I looked for the pressure at which AgI (rock salt) has a density of 6.90 g/cm³, allowing 0.07 g/cm³ either way, and used PBEsol in the unnamed plane-wave code for every run. Runs can be done at -2, -1, 0, 0.9, 2.1, 4.5, 9, 15, 22.5 and 30 GPa and at no other setting.

The first run, at 0.9 GPa, gave 7.41 g/cm³.

At this point the result was too high. It is known that pressure raises the density, and that told me which side to search on. The next setting was -2 GPa, with a result of 6.93 g/cm³.

Since this lies within the tolerance, no further runs were needed. The search took two runs in total.